Setting the band gap of GaInAsP (P3m1) by varying the strain along [0001] under uniaxial stress

The aim is the strain along [0001] under uniaxial stress at which GaInAsP (P3m1) has a band gap of 0.93 eV, to within 0.01 eV. Calculations use HSE06@PBE in GPAW. Before these calculations, all structures had been relaxed with PBEsol. The available settings are 0, +0.75, +1.5 and +2.25 %. No other setting can be run.

A first run at 0 % yields 1.02 eV. The search began at the limit of the available settings, and the result there was too high. With only one direction left open, the next run took +0.75 % and returned 0.98 eV. By a straight line through the last two runs, the target lies at about +1.69 %. Taking the nearest setting, +1.5 %, the result is 0.93 eV. That result is within the tolerance, and the search stops after three runs.